### Tuning the minimum direct gap of LaAgO2 (P6_3/mmc) by pressure

Question: at which pressure does the minimum direct gap of LaAgO2 (P6_3/mmc) reach 4.151 eV, within 0.010 eV? Calculations with HSE06@PBE in GPAW are used to answer it. Structures used here had been relaxed beforehand with PBE. Only the following settings can be checked: 0, 5, 10 and 20 GPa.

The first run, at 0 GPa, gives 4.375 eV. Run one was made at the end of the range and returned too high a value. That leaves settings on one side only. 10 GPa comes next and gives 4.272 eV.

A straight line through the last two runs reaches the target at about 21.7 GPa. The nearest available setting is 20 GPa, which gives 4.156 eV. That is within tolerance of the target, so the search stops here.

Below is the complete list of runs, kept in the order they were performed.

| pressure (GPa) | minimum direct gap (eV) |
|---|---|
| 0 | 4.375 |
| 10 | 4.272 |
| 20 | 4.156 |